Searching crystals that contain silicon for a given minimum direct gap

One candidate at a time, PBE calculations in PySCF 2.15.1 give the minimum direct gap of 14 crystals that contain silicon until one reaches 3.155 eV, within 0.100 eV. The crystal structures were relaxed beforehand with PBEsol. Already at hand is the mean atomic mass of every candidate:

| candidate | structure | mean atomic mass (u) |
|---|---|---|
| CrSi2 | P6_222 | 36.1 |
| HfSi4GeN8 | Pm | 34.0 |
| Si3N4 | P6_3/m | 20.0 |
| Si4GeSnN8 | Pm | 29.7 |
| TiSi3O8 | C2/m | 21.7 |
| HfSiO4 | P-4m2 | 45.1 |
| Si3N4 | I-43d | 20.0 |
| Si5GeC6 | P3m1 | 23.8 |
| ZrPtSi | half-Heusler | 104.8 |
| Si3GeC4 | P3m1 | 25.6 |
| Si2Ge | P-3m1 | 42.9 |
| SiSn | zinc blende | 73.4 |
| SnSiO4 | I-4 | 35.1 |
| ZrSiC2 | P6_3mc | 35.8 |

In earlier results on crystals that contain silicon, mean atomic masses and minimum direct gaps mostly move in opposite directions: a higher mean atomic mass, a smaller minimum direct gap. That guides the choice. Starting with SiSn gives 0.878 eV. The last result is below the target, so the search moves to a lower mean atomic mass. Si4GeSnN8, with 29.7 u, gives 3.160 eV. Done in two runs: this crystal is the one that was looked for.